Question: at which share of N replaced by C does the density of states near the Fermi level of YIn3N4 (Pm-3m) reach 0.341 states/eV per atom, within 0.007 states/eV per atom? Answered by calculations with PBEsol in Quantum ESPRESSO 7.5. Settings that can be run are limited to 0, 6.25, 12.5 and 25 %.

Initial setting 0 %. Result: 0.225 states/eV per atom.

The starting setting was the end of the available range, and its value was too low. The search can move in one direction only. Next: 6.25 %, giving 0.329 states/eV per atom.

Right direction, too short a step. Run at 25 %: 0.390 states/eV per atom.

A linear estimate gives about 9.9 %. Run at 12.5 %, nearest possible: 0.346 states/eV per atom.

The target was 0.341 states/eV per atom, and this result is within tolerance. Done.